Crystals of three elements with a given maximum zone-centre phonon frequency without LO shift

The maximum zone-centre phonon frequency without LO shift of 12 crystals of three elements is calculated one by one with PBE in VASP until one comes to 341.04 cm⁻¹ within 20.00 cm⁻¹. Earlier calculations give the volume per atom of each candidate, listed below.

```
candidate,volume per atom (Å³)
NaBiSe2 (P4/mmm),26.50
HfSiO4 (I4_1md),10.41
WMoN2 (P-6m2),10.21
ZnSiO3 (R-3),9.35
Nb2CN (P-3m1),10.95
AlNi2As (Pmc2_1),13.57
ScInN2 (Pmmn),12.30
ZnCdTe2 (P-4m2),32.83
Fe2NiRu (P4/mmm),12.33
TaNb3Sb4 (Pmm2),21.43
Zn2NiPd (P4/mmm),13.29
MgCd4Se5 (R3m),29.22
```

The candidates are crystals of three elements. Earlier results for crystals of three elements indicate that a larger volume per atom mostly comes with a lower maximum zone-centre phonon frequency without LO shift, and this guides which candidate is tried.

A first calculation for HfSiO4 yields 864.33 cm⁻¹.

The result exceeds the target. Next is MgCd4Se5, whose volume per atom is larger at 29.22 Å³, and it gives 286.94 cm⁻¹.

A linear estimate through the last two points gives a volume per atom of about 27.46 Å³, so NaBiSe2, at 26.50 Å³, is next. It yields 207.48 cm⁻¹.

Contrary to the rule of thumb, NaBiSe2 moves the result away from the target, which shows that the volume per atom is not the only factor. The search continues. The next candidate, TaNb3Sb4, has a smaller volume per atom of 21.43 Å³ and gives 228.61 cm⁻¹.

The result falls short of the target. Next is AlNi2As, whose volume per atom is smaller at 13.57 Å³, and it gives 339.45 cm⁻¹.

The search stops here, since this crystal meets the target. Total: five runs.